For CaZnO2 (P3m1), the biaxial strain in the (11-20) plane is sought at which the electronic permittivity comes to 3.84 within 0.01. The runs use r2SCAN in the unnamed plane-wave code. Before these calculations, the structures had been relaxed with LDA. Calculations are available only at the following settings: -4.5, -3, -1.5 and 0 %.

The run at 0 % comes first and gives 3.76. Because the first setting lay at the limit of the range and the value came out too low, only one side is left to search. The run at -3 % gives 3.80. The change was in the right direction but too small. Going on to -4.5 % gives 3.84. This is within the tolerance, which ends the search after three runs.